# Finding the share of Pd replaced by Ni that gives La2Zn3Pd4Ge3 (P6/mmm) a chosen shear modulus

At which share of Pd replaced by Ni does the shear modulus of La2Zn3Pd4Ge3 (P6/mmm) come to 37.56 GPa, within 0.50 GPa? Calculations with PET-OMat-S in UPET give the answer. Calculations are available only at the following settings: 0, 25, 50, 75 and 100 %.

The search begins with a run at 50 %. The result is 38.95 GPa. That is too high, and one run alone does not show which way to go, so a second run is made at 0 %. It gives 35.16 GPa. A straight line through the two latest points meets the target at roughly 32 %, so the next run is at the nearest available setting, 25 %. It yields 36.37 GPa. The target of 37.56 GPa lies between the results for 25 % and 50 %, two neighbouring settings, and neither comes close enough. The best available is 25 % at 36.37 GPa. Interpolating linearly between them puts the target at roughly 37 %.

Here are all the runs from this section, in the order they were made.

| share replaced (%) | shear modulus (GPa) |
|---|---|
| 50 | 38.95 |
| 0 | 35.16 |
| 25 | 36.37 |